For CrB2 (P6/mmm), the biaxial strain in the (0001) plane is sought at which the mean nearest-neighbour distance comes to 1.890 Å within 0.003 Å. The runs use PET-OMat-S in UPET. Calculations are available only at the following settings: -1.5, 0, +1.5 and +3 %.

A first run is made at 0 %. It gives 1.907 Å.

Because stretching a crystal usually moves its atoms apart and the value so far is too high, -1.5 % is the setting to try next. It gives 1.889 Å.

This is within the tolerance, which ends the search after two runs.